The aim is to find the biaxial strain in the (001) plane at which the volume per atom of Na2Li4HgPb (P4/mmm) reaches 20.236 Å³, to within 0.030 Å³. The volume per atom is calculated with PET-OMAD-S in UPET. Calculations are available only at the following settings: -0.8, 0, +0.8 and +1.6 %.

Starting at +1.6 %, the result is 20.783 Å³. As the result to date is too high, and because stretching a crystal usually gives it more volume, the search moves to 0 %. This gives 20.413 Å³. A straight line through the last two runs reaches the target at about -0.77 %. The nearest available setting is -0.8 %, which gives 20.235 Å³. The search ends at -0.8 %, where the value of 20.235 Å³ meets the target of 20.236 Å³.

All of the runs mentioned so far are collected below, in the sequence in which they were made.

```
strain (%)  volume per atom (Å³)
1.6                       20.783
0                         20.413
-0.8                      20.235
```